This search looks for the strain along [001] under uniaxial stress that gives Zn3P2O8 (C2/c) a uniaxial stress of 1.029 GPa, within 0.090 GPa. Each run is a calculation with PBE in VASP 6.6.1. The calculations could be run only at -2.4, -1.2, +1.2 and +2.4 %.

At -1.2 %, the first calculation yields -0.437 GPa. So far the value is too low. Physics tells us that more stretching needs more tensile stress. That points the search toward +1.2 %. The run there gives 0.512 GPa. By a linear estimate, the target lies near +2.5 %. The next run uses the closest setting, +2.4 %. It returns 1.064 GPa. The value falls within the tolerance. With three runs, the search is complete.

For reference, the following table collects each run from the text in its original order.

| strain (%) | uniaxial stress (GPa) |
|---|---|
| -1.2 | -0.437 |
| 1.2 | 0.512 |
| 2.4 | 1.064 |